Which of these 12 crystals of space group P-6m2 has a maximum zone-centre phonon frequency without LO shift of 101.34 cm⁻¹, within 20.00 cm⁻¹? We calculate the maximum zone-centre phonon frequency without LO shift for one candidate at a time, using PET-OMAD-S in UPET.

We already have the mean atomic mass for all candidates, as listed here:

```
candidate   mean atomic mass (u)
La2AgPtGe2                121.00
In5Hg                     129.11
Ta2NbCN2                   82.47
CaYGeH                     50.66
ZrNbN2                     53.04
TiAlWC                     67.67
LiCuAu2Se2                103.73
W3Mo5N8                    71.46
Mg2Cd3Ag3                  88.68
Ta3VN4                     81.23
La2Be3P4                   47.64
KIn6Ag4                   105.41
```

We can use a trend seen in earlier results for crystals of space group P-6m2. Those with a higher mean atomic mass mostly have a lower maximum zone-centre phonon frequency without LO shift, which tells us where to look. The first candidate is ZrNbN2, which gives 636.59 cm⁻¹. We are above the target, which points to a higher mean atomic mass. The next candidate is LiCuAu2Se2, with a mean atomic mass of 103.73 u, and it gives 294.59 cm⁻¹. The value is above the target. We move to a higher mean atomic mass and pick La2AgPtGe2, with 121.00 u, which gives 197.85 cm⁻¹. Since the result is too high, the next candidate should have a higher mean atomic mass. We take In5Hg (129.11 u) and get 106.00 cm⁻¹. We have found our crystal, so the search is finished.